The task is to find the biaxial strain in its plane at which GeSe (single layer) has an electron affinity of 3.616 eV, within 0.020 eV. The calculations use HSE06@PBE in GPAW 26.7.0. Before these calculations, all crystal structures had been relaxed with PBE. Results can be obtained at 0, +1.5, +3 and +6 % only.

The first run, at 0 %, gives 3.221 eV. At the extreme setting of the first run, the value is too low. This leaves settings on one side only. The search moves to +1.5 %. It gives 3.339 eV.

A straight line through the last two runs reaches the target near +5.0 %. The nearest available setting is +6 %, which gives 3.603 eV. This lies within the tolerance. The search ends after three runs.